Screening germanium-doped crystals for a given substitution energy

We have 10 germanium-doped crystals and want one with a substitution energy of 1.617 eV, give or take 0.060 eV. The substitution energy is calculated with PBE, using the unnamed code, for one crystal at a time.

The following table gives the change in volume per atom for each candidate, as obtained in earlier calculations.

```
candidate    crystal structure                      defect  change in volume (%)
TaNbP2                    Imm2  Ge-doped, cell of 36 atoms                  0.59
BiPO5                       Cc  Ge-doped, cell of 42 atoms                 -1.42
Ga2TeS2                 I4_1md  Ge-doped, cell of 30 atoms                  0.62
AlGa2In2P5               I-4m2  Ge-doped, cell of 50 atoms                  0.51
Al2Ga2InSb5                R3m  Ge-doped, cell of 40 atoms                 -1.23
AlInBiAs                   R3m  Ge-doped, cell of 28 atoms                  0.16
AlIn4Sb3N2                 R3m  Ge-doped, cell of 30 atoms                 -1.89
YbBiSb                    Amm2  Ge-doped, cell of 36 atoms                 -0.76
Al10WMo                   P312  Ge-doped, cell of 48 atoms                  0.08
TiTaAl2                   P2/m  Ge-doped, cell of 36 atoms                 -0.08
```

Earlier results for germanium-doped crystals show that those with a larger change in volume per atom mostly have a higher substitution energy. We use this to guide the choice.

We start with Ge-doped Al2Ga2InSb5. Its substitution energy is 0.645 eV.

Too low. We therefore choose Ge-doped Al10WMo, with a larger change in volume per atom of 0.08 %, and obtain 0.568 eV.

The result for Ge-doped Al10WMo moved away from the target, against the rule of thumb. So change in volume per atom is not all that counts, and we carry on with the search. We fell short, so next comes Ge-doped TaNbP2, whose change in volume per atom of 0.59 % is larger. Its result is 1.753 eV.

The linear estimate gives a change in volume per atom of about 0.53 %. The nearest candidate left is Ge-doped AlGa2In2P5, whose change in volume per atom is 0.51 %, and its result is 1.624 eV.

This crystal is the one we were looking for, since its result lies within the tolerance of the target.